At which strain along [100] under uniaxial stress does the mean nearest-neighbour distance of Al13Os4 (C2/m) come to 2.5604 Å, within 0.0010 Å? Runs with PET-OMat-S in UPET were made to find out. No runs were possible between or beyond the listed settings, which were -1.5, -0.75, 0, +0.75 and +1.5 %.

The run at +1.5 % came first and gave 2.5759 Å. With the value so far too high, the search moved to the side indicated by the physics, because stretching a crystal usually moves its atoms apart. The run at 0 % gave 2.5650 Å. A linear estimate from the last two runs put the target at about -0.63 %. The run was made at -0.75 %, the nearest available, and gave 2.5598 Å. The result fell within the tolerance, and no further runs were needed.